This part concerns GaTe (single layer). Using SevenNet-0+D3(BJ) calculations in SevenNet 0.13.0, I search for the biaxial strain in its plane at which its film height is 5.017 Å, give or take 0.008 Å. I have set up calculations at -2, -1, 0, +1 and +2 % only. Settings between these values are not possible.

At 0 % I get 4.956 Å. The value is below the target, and with a single point I cannot tell which way to move. I tried +2 % next and got 4.877 Å. On a linear estimate through the last two runs, the target lies at about −1.5 %. I used −2 %, the nearest available, and obtained 5.039 Å. The linear estimate from the last two runs is about −1.5 %. At −1 %, the nearest setting I can use, the result is 5.001 Å. I end this search without a setting that fits. The results for the neighbouring settings −2 % and −1 % lie on either side of 5.017 Å, yet both fall outside the tolerance. I report −1 % as the closest, with 5.001 Å, and note that a straight line between the two results would reach the target at about −1.4 %.

I have collected every run mentioned above in the following table, in the order in which I made them.

| strain (%) | height (Å) |
|---|---|
| 0 | 4.956 |
| 2 | 4.877 |
| −2 | 5.039 |
| −1 | 5.001 |